## Choosing the pressure that gives HfWTe4 (P3m1) its target mean nearest-neighbour distance

Problem: at which pressure does the mean nearest-neighbour distance of HfWTe4 (P3m1) reach 2.814 Å, to within 0.002 Å? This is answered by calculations with rev-vdW-DF2 in Quantum ESPRESSO 7.5. The runs are restricted to 0, 2, 4 and 6 GPa, and no other settings are available.

The first run, at 6 GPa, gives 2.775 Å. So far the result is too low, and pressure usually brings the atoms closer together. This points to 2 GPa, where we obtain 2.798 Å.

A straight line through the last two runs reaches the target at about -0.8 GPa. The nearest available setting is 0 GPa, which gives 2.813 Å. This is within the tolerance of the target, so the search ends here.